Which strain along [0001] under uniaxial stress gives ZrSiC2 (R3m) a minimum direct gap of 1.271 eV? The tolerance is 0.004 eV. Runs with r2SCAN in the unnamed code settle this. The permitted settings are 0, +0.75, +1.5 and +2.25 %. Runs at other settings are not possible.

At 0 % the result is 1.300 eV. The opening run used the extreme setting at one end. Its value lay above the target. The remaining candidates all lie on one side of it. Of these, +1.5 % comes next. It yields 1.246 eV. Drawing a straight line through the last two results gives about +0.81 %. The closest setting available is +0.75 %. It yields 1.273 eV. This is close enough to the target. No further runs are needed.